Finding the thickness of a film with (110) faces that gives InAs (zinc blende) a chosen ionisation energy

Which thickness of a film with (110) faces gives InAs (zinc blende) an ionisation energy of 4.985 eV, within 0.005 eV? We answer this with vdW-DF-cx calculations in VASP 6.6.1. Before these calculations, we relax the crystal structures with r2SCAN. Here the calculation accepts only a few settings, namely 4.3, 6.5, 8.6 and 10.8 Å.

A first calculation at 8.6 Å gives 4.975 eV. The value lies below the target. A single run gives no direction, so we add a second run at 10.8 Å, which gives 4.922 eV. The last step goes the wrong way, so we try 4.3 Å, on the other side. It gives 5.165 eV. The results at 4.3 Å and 8.6 Å enclose the target. A run at 6.5 Å, between them, gives 4.988 eV. The result matches 4.985 eV within the tolerance, which ends the search.

The following table gathers each of these runs in the sequence we performed them.

```
thickness (Å)  ionisation energy (eV)
8.6                             4.975
10.8                            4.922
4.3                             5.165
6.5                             4.988
```